At which strain along [010] under uniaxial stress does the band gap of ScVAs2Br2 (Pm) reach 1.04 eV, within 0.01 eV? We answer this with G0W0@PBE calculations in VASP 6.6.1. Before these calculations, all structures had been relaxed with PBE+D3(BJ). The available settings are 0, +0.5, +1 and +1.5 %. Runs at any other setting are not possible.

We begin with 0 % and obtain 0.97 eV.

The first run used the setting at one end of the range, and its result was too low. Only settings on one side remain. The next run uses +1 % and gives 1.04 eV. That is within the tolerance, so the search stops here.